Here we search for the pressure that gives OsO2 (rutile) a mean nearest-neighbour distance of 1.909 Å, within 0.002 Å. Each run is a calculation with PET-OMAD-S in UPET. For this question, the runs are limited to 0, 5, 10 and 15 GPa. Other settings cannot be computed here.

For a start, we try 10 GPa, which gives 1.921 Å. The current result is too high. We can use what we know, namely that pressure usually brings the atoms closer together, to pick 15 GPa as the next setting. It gives 1.910 Å. That is close enough to the target of 1.909 Å, so the search stops here after two runs.